We determine the pressure for which the mean nearest-neighbour distance of Si5Ge2Sn3 (R3m) comes to 2.4471 Å, within 0.0030 Å, by a sequence of calculations with GFN1-xTB in tblite 0.8.0. At settings other than 0, 1.5, 3 and 6 GPa, no runs could be done.

The first run, at 1.5 GPa, gives 2.4859 Å. The current result is too high, and pressure usually brings the atoms closer together. This fixes the side on which the next setting is chosen. At 3 GPa the calculation gives 2.4715 Å. A linear estimate from the last two results places the target near 5.5 GPa. The run is made at 6 GPa, the closest available setting, and yields 2.4466 Å. This result is close enough to the target of 2.4471 Å, so the search stops here, after three runs in total.